The task is to find, among 12 aluminium-doped crystals that contain oxygen, a crystal whose change in volume per atom is -6.7 % within 0.2 %. We use r2SCAN in VASP and calculate one candidate after the other. The following table shows the distance to the site's neighbours for all candidates, known from earlier calculations.

```
candidate  crystal structure                      defect  mean distance to neighbours (Å)
Zn4GeSnO8              F-43m  Al-doped, cell of 28 atoms                             1.94
Li2SiO3               Cmc2_1  Al-doped, cell of 36 atoms                             1.74
IrRuO4               P-42_1m  Al-doped, cell of 24 atoms                             1.91
RhO2                P4_2/mnm  Al-doped, cell of 24 atoms                             1.90
Si2GeSnO8                 P1  Al-doped, cell of 24 atoms                             1.74
Ag5Pb2O6               P-31m  Al-doped, cell of 26 atoms                             1.97
CrO2                P4_2/mnm  Al-doped, cell of 24 atoms                             1.89
Li2GeO3               Cmc2_1  Al-doped, cell of 36 atoms                             1.76
PbO2                P4_2/mnm  Al-doped, cell of 24 atoms                             1.96
Mg3ZnO4                Pm-3m  Al-doped, cell of 32 atoms                             1.94
GeSnO4               P-42_1m  Al-doped, cell of 24 atoms                             1.93
Mg4SiSnO8              F-43m  Al-doped, cell of 28 atoms                             1.96
```

Among aluminium-doped crystals that contain oxygen, earlier results show the change in volume per atom mostly falling as the distance to the site's neighbours rises: a larger distance to the site's neighbours usually means a smaller change in volume per atom. This guides the search. For Al-doped RhO2, our first candidate, the calculation gives -1.8 %. Too high. Next is Al-doped PbO2, whose distance to the site's neighbours is larger, at 1.96 Å. Its result is -4.6 %. We need a lower result, which points to a larger distance to the site's neighbours. Al-doped Ag5Pb2O6, with 1.97 Å, gives -6.6 %. This lies within the tolerance of the target, so we have found our crystal.